# Finding the strain along [100] under uniaxial stress at which Ge4TeSeS2 (Pm) reaches a target band gap

The question here is at which strain along [100] under uniaxial stress the band gap of Ge4TeSeS2 (Pm) reaches 0.617 eV, within 0.006 eV. Calculations with rev-vdW-DF2 in Quantum ESPRESSO 7.5 are used to answer it. Within this work, runs are possible at -2, -1, 0, +1 and +2 % and at no other settings.

The first run, at 0 %, gives 0.648 eV. This is too high, and a single run does not show which way to go, so a second run is made at -2 %. It gives 0.583 eV. According to a linear estimate from the last two runs, the target lies near -1.0 %. The closest available setting, -1 %, gives 0.621 eV. This is within the tolerance, so the search ends here.